At what pressure does Cr2AsP (P-6m2) get a maximum atomic spin moment of 2.13 μB, within 0.01 μB? Calculations with PBE in VASP 6.6.1 answer that. The available runs are at 0, 1.5, 3, 4.5 and 6 GPa, and computing at any other setting was not possible.

A first run at 0 GPa yields 2.25 μB.

With the first run at the end of the range already too high, the search could only move one way. Running 3 GPa gave 2.13 μB. With 2.13 μB, the run at 3 GPa meets the target, and the search ends after two runs.